## Screening crystals that contain tellurium for a chosen value of formation energy

I looked for a crystal among 11 crystals that contain tellurium whose formation energy is -1.339 eV/atom, allowing 0.040 eV/atom either way, using r2SCAN in VASP on one candidate at a time.

I already have the mean atomic mass for all candidates, as follows.

\begin{tabular}{lrr}
\hline
candidate & structure & mean atomic mass (u) \\
\hline
K2TeCl6 & P2\_1/c & 46.5 \\
Pb3Te2Se & C2/m & 159.3 \\
ZrSnTeS3 & P2 & 72.3 \\
Ga2TeS & R-3m & 74.8 \\
CsTe2O6 & Fd-3m & 53.8 \\
LiAlTe2 & R3m & 72.3 \\
CdTe & wurtzite & 120.0 \\
Mn3ZnTe4 & P-43m & 92.6 \\
Be4TeSe7 & F-43m & 59.7 \\
Mg5ZnTeSe3S2 & Pm & 51.3 \\
Ge5SnTeSe5 & P3m1 & 83.7 \\
\hline
\end{tabular}

Earlier results for crystals that contain tellurium show that those with a higher mean atomic mass mostly have a higher formation energy. I use this to guide the choice.

My first calculation is for Ge5SnTeSe5. The result is -0.176 eV/atom. That is too high, so I take a crystal with a lower mean atomic mass: Mg5ZnTeSe3S2, with 51.3 u. It gives -1.318 eV/atom. This crystal meets the target within the tolerance, and I stopped after two runs.